Screening crystals that contain sodium by effective electron mass

Of 12 crystals that contain sodium, one is sought whose effective electron mass is 0.30 mₑ, within 0.03 mₑ. Runs use r2SCAN in GPAW 26.7.0, one candidate after another.

The band gap of every candidate is already known from earlier calculations. The values are these.

<table>
<tr><th>candidate</th><th>structure</th><th>band gap (eV)</th></tr>
<tr><td>NaCuH2S2</td><td>Pccm</td><td>2.034</td></tr>
<tr><td>Na3AsSe3</td><td>R3c</td><td>1.991</td></tr>
<tr><td>NaBiS2</td><td>I4_1/amd</td><td>1.000</td></tr>
<tr><td>NaCuS</td><td>P4/nmm</td><td>0.845</td></tr>
<tr><td>K5NaTe3</td><td>P-62m</td><td>1.559</td></tr>
<tr><td>K2NaAlF6</td><td>Fm-3m</td><td>8.234</td></tr>
<tr><td>K2NaRhF6</td><td>Fm-3m</td><td>2.538</td></tr>
<tr><td>NaYCo4O8</td><td>F-43m</td><td>1.792</td></tr>
<tr><td>Na2PtI6</td><td>Fm-3m</td><td>0.406</td></tr>
<tr><td>Ba2Na2CS</td><td>P-6m2</td><td>0.548</td></tr>
<tr><td>Na3GaF6</td><td>Fm-3m</td><td>6.405</td></tr>
<tr><td>NaCl</td><td>rock salt</td><td>6.000</td></tr>
</table>

Earlier results suggest a rule for crystals that contain sodium. Those with a larger band gap mostly show a larger effective electron mass, and the next candidate is picked accordingly.

First candidate: NaCuS. It gives 0.18 mₑ. That is too low, so next comes a crystal with a larger band gap: K5NaTe3, at 1.559 eV. It gives 0.28 mₑ. This crystal is the one sought. The search is complete after two runs.